### A target band gap among crystals of four elements

The question is which of 12 crystals of four elements has a band gap of 2.304 eV, to within 0.100 eV. Candidates are calculated one after the other with PBEsol0 in VASP 6.6.1. The crystal structures were relaxed beforehand with r2SCAN. The mean atomic mass of each candidate needs no new calculation. It is given in the table below.

| candidate | mean atomic mass (u) |
|---|---|
| CdCu2SnSe4 (I-42m) | 84.26 |
| AlGaIn2Sb4 (Cm) | 101.67 |
| AlFeBi2O6 (R3) | 59.68 |
| TaNb2VO10 (Pm) | 41.26 |
| AlGa3TlP5 (R3m) | 59.54 |
| YSc6GaN8 (P-1) | 33.78 |
| Sc3Al3Ga2N8 (Cmm2) | 29.21 |
| Zn2Cd4Se3S3 (P3m1) | 76.12 |
| Sc3Al3Ga2As8 (Cmm2) | 59.66 |
| Sc3Al3Ga2P8 (Cmm2) | 37.69 |
| Sc6TaNbO14 (C2) | 34.89 |
| La2YScO6 (P-3m1) | 50.77 |

Among crystals of four elements, a higher mean atomic mass mostly goes with a smaller value of the band gap, according to earlier results. The search uses this relation.

The search starts with Sc3Al3Ga2N8, which gives 4.512 eV.

Too high a value calls for a higher mean atomic mass. The candidate AlFeBi2O6, with 59.68 u, is calculated next and gives 3.947 eV.

The result is above the target. Moving to a higher mean atomic mass leads to CdCu2SnSe4, whose mean atomic mass is 84.26 u. The calculation gives 1.134 eV.

Drawing a straight line through the two latest results gives a mean atomic mass of roughly 74.04 u. Among those left, Zn2Cd4Se3S3 lies nearest, at 76.12 u. It yields 2.314 eV.

With this result the sought crystal is found. The search is complete.